## A search among crystals that contain zinc for a given effective hole mass

The following question is considered: which of 9 crystals that contain zinc has an effective hole mass of 0.232 mₑ, within 0.004 mₑ? The effective hole mass is obtained with revPBE+D3(BJ) in CP2K 2026.2, one candidate after another. The geometries had been obtained in advance by relaxation with PBE.

Earlier calculations provide the band gap for every candidate. These values are collected in the following table.

```
candidate    structure  band gap (eV)
SrZnTeO           Cmcm          1.430
Zn2Cd3Se2S3         Cm          1.024
CaZn3O4             Pm          1.410
MgZn4Cd3Se8       P3m1          0.952
Zn4CdSe2S3          Cm          1.393
MgZnCd2Te4          Cm          1.089
Mg3Zn4CdSe8       P3m1          1.405
Zn3Cd2Se2S3         Cm          1.241
ZnCdSe2           P3m1          0.709
```

The choice is guided by a trend seen in earlier results for crystals that contain zinc: among them, a larger band gap mostly goes with a larger effective hole mass.

The calculation is first performed for Mg3Zn4CdSe8, yielding an effective hole mass of 0.338 mₑ. Since the value exceeds the target, a candidate with a smaller band gap is chosen, namely Zn3Cd2Se2S3 (1.241 eV). The calculation yields 0.284 mₑ. A straight line through the last two results places the target at a band gap of about 1.083 eV. Of the candidates left, MgZnCd2Te4 comes nearest, with 1.089 eV, and it gives 0.231 mₑ. This crystal is therefore the one that was sought, and the search ends.